Search for a target defect formation energy among point defects in crystals that contain magnesium

Calculations with PBEsol in GPAW 26.7.0 were used to find which of 12 point defects in crystals that contain magnesium has a defect formation energy of 4.405 eV, within 0.300 eV. We calculated one candidate at a time. For each candidate, the outward shift of the neighbours has been calculated previously. The values are collected below.

| candidate | crystal structure | defect | mean outward shift of neighbours (Å) |
|---|---|---|---|
| Mg2SiGeO6 | R3 | Mg vacancy (site 1 of 2), cell of 39 atoms | 0.08 |
| Mg3NiF8 | P2/m | F vacancy (site 3 of 4), cell of 23 atoms | 0.01 |
| Mg3ZnO4 | Pm-3m | O vacancy (next to 6 Mg), cell of 31 atoms | 0.02 |
| Na2MgZnAs2 | P-4m2 | Na vacancy, −2% biaxial strain in the (001) plane, cell of 23 atoms | -0.05 |
| MgFe2O4 | I4_1/amd | Fe-on-Mg antisite, cell of 28 atoms | -0.08 |
| MgCu4Sn | F-43m | Mg vacancy, cell of 23 atoms | -0.03 |
| MgSiN2 | I-42d | Si vacancy, cell of 31 atoms | 0.33 |
| MgZnCd2O4 | P3m1 | Cd-on-Mg antisite, cell of 32 atoms | 0.16 |
| MgHfB4 | Pmmm | B vacancy (site 1 of 2), cell of 23 atoms | 0.16 |
| MgAlB4 | Immm | Mg vacancy, cell of 23 atoms | -0.02 |
| Li6MgCl8 | Fm-3m | Cl vacancy (6-fold site), cell of 29 atoms | -0.02 |
| Mg3CuO4 | Pm-3m | O vacancy (next to 6 Mg), cell of 31 atoms | 0.07 |

Among point defects in crystals that contain magnesium, a larger outward shift of the neighbours mostly goes with a higher defect formation energy, according to earlier results. We use this to guide the search. The Fe-on-Mg antisite in MgFe2O4 was calculated first and gave a defect formation energy of 2.857 eV. To raise the result, the next candidate needed a larger outward shift of the neighbours. The Mg vacancy in MgAlB4, with -0.02 Å, gave 2.184 eV. With the Mg vacancy in MgAlB4, the result moved away from the target. This shows that the outward shift of the neighbours is not the whole story. To raise the result, the next candidate needed a larger outward shift of the neighbours. The O vacancy in Mg3CuO4, with 0.07 Å, gave 6.473 eV. A linear estimate from the last two results places the target near an outward shift of the neighbours of 0.03 Å. The closest remaining candidate is the O vacancy in Mg3ZnO4 (0.02 Å), which gave 6.762 eV. The result for the O vacancy in Mg3ZnO4 moved away from the target, against the rule of thumb. So the outward shift of the neighbours is not all that counts. With the result above the target, we turned to the F vacancy in Mg3NiF8, whose outward shift of the neighbours of 0.01 Å is smaller. It yielded 4.430 eV. It is therefore the crystal that was looked for. The search required five runs.